Among 11 crystals of space group Amm2, we look for one with a density of 5.2 g/cm³, to within 0.3 g/cm³. Each candidate is calculated in turn with PET-OMat-S, using UPET 0.3.1. Each candidate's mean atomic mass is known in advance. Here they are.

| candidate | mean atomic mass (u) |
|---|---|
| ZrTi7Si8 | 41 |
| GeC7 | 20 |
| Hg4SeS3 | 122 |
| Ta2V3CN4 | 58 |
| Al2Ga2Sb3As | 79 |
| Cd4SeS3 | 78 |
| PtRu2W | 145 |
| Al5CoNi3Ru | 47 |
| TaSi | 105 |
| ZrGeO3 | 42 |
| Sc6Al3InN10 | 30 |

Among crystals of space group Amm2, a higher mean atomic mass has mostly gone with a higher density in earlier results. We use this to decide which candidate to try.

The first candidate is ZrTi7Si8, and its density comes out as 4.4 g/cm³. Too low. The next candidate, Al5CoNi3Ru, has a higher mean atomic mass of 47 u and gives 6.4 g/cm³. The result exceeds the target. Next comes ZrGeO3, with a lower mean atomic mass of 42 u, and it gives 4.8 g/cm³. Let us take stock. The results so far, read together with the guiding rule, place the wanted mean atomic mass between 42 u and 47 u, with 5.2 g/cm³ as the aim. No candidate we have not yet tried falls inside that window, so the search stops here. The nearest we came was 4.8 g/cm³, for ZrGeO3.